Search log for ZnCd2Te3 (C2): which share of Te replaced by S gives a longitudinal speed of sound of 4.21 km/s, with a tolerance of 0.06 km/s? Each point is a Stillinger-Weber calculation in LAMMPS. Only 0, 16.7, 50 and 83.3 % are available as settings for the runs.

Starting point 16.7 % yields 3.76 km/s. The value lies below the target. Since one run cannot tell which direction helps, a second is made at 83.3 %, with 4.85 km/s. The target should fall at about 44 %, going by a straight line through the last two runs. 50 % is the nearest available choice and gives 4.25 km/s. Close enough to 4.21 km/s. Done after three runs.